A crystal with a prescribed substitution energy from among point defects in crystals that contain antimony

The question here is which of 11 point defects in crystals that contain antimony has a substitution energy of 1.2 eV, to within 0.1 eV. I calculated the substitution energy of the candidates one after another with r2SCAN, using GPAW 26.7.0. Table 1 lists the distance to the site's neighbours of each candidate, taken from earlier calculations.

```
candidate   crystal structure                             defect  mean distance to neighbours (Å)
SnBiSbSe4                   –  Ge-doped, sheet, cell of 28 atoms                           2.8972
AlBSb2                    R3m         Ge-doped, cell of 28 atoms                           2.7469
AlGaSbAs                  R3m         Pb-doped, cell of 28 atoms                           2.8546
Al4SbAs3                P-43m          P-doped, cell of 32 atoms                           2.3897
AlIn2Sb2As               P3m1         Sn-doped, cell of 24 atoms                           2.7198
InBSb2                  P-4m2         Sn-doped, cell of 32 atoms                           2.7943
Ga2InBi2Sb               P3m1         Ge-doped, cell of 24 atoms                           2.8063
Al2GaSb3                 P3m1         Hg-doped, cell of 24 atoms                           2.7754
Al2SbAs                   R3m         Ge-doped, cell of 28 atoms                           2.4522
Ga3SbAs2                 P3m1          S-doped, cell of 36 atoms                           2.4897
AuSb2                    Pa-3         Pd-doped, cell of 24 atoms                           2.7168
```

For point defects in crystals that contain antimony, previous results indicate that the substitution energy is mostly higher when the distance to the site's neighbours is larger. This guided my selection. I started the search with Ge-doped Al2SbAs, whose substitution energy came out as 1.0 eV. With the result too low, I selected S-doped Ga3SbAs2, which has a larger distance to the site's neighbours of 2.4897 Å. It yielded -0.5 eV. With S-doped Ga3SbAs2, the value went the wrong way, despite the rule of thumb. I conclude that the distance to the site's neighbours is not all that counts, and I continued with the remaining candidates. With the result too low, I selected Hg-doped Al2GaSb3, which has a larger distance to the site's neighbours of 2.7754 Å. It yielded 1.2 eV. This agrees with 1.2 eV within the tolerance, so no further candidates needed to be examined.